At which pressure does ScNiO3 (P4mm) reach a change in volume per atom of −3.85 %, within 0.10 %? We settle this with PBEsol calculations done in SIESTA 5.4.2. The available settings are 1.5, 3, 4.5 and 6 GPa, and any answer must come from this list.

The first run, at 1.5 GPa, gives −1.03 %. The first run already used the setting at the end of the range, and its value came out too high. Only settings on one side remain, so the next run used 4.5 GPa, which gave −3.01 %. From a linear estimate through the last two points, the target lies near 5.8 GPa. We ran the closest available setting, 6 GPa, and obtained −3.87 %. The value is within the tolerance, and we stopped the search at this point, after three runs in total.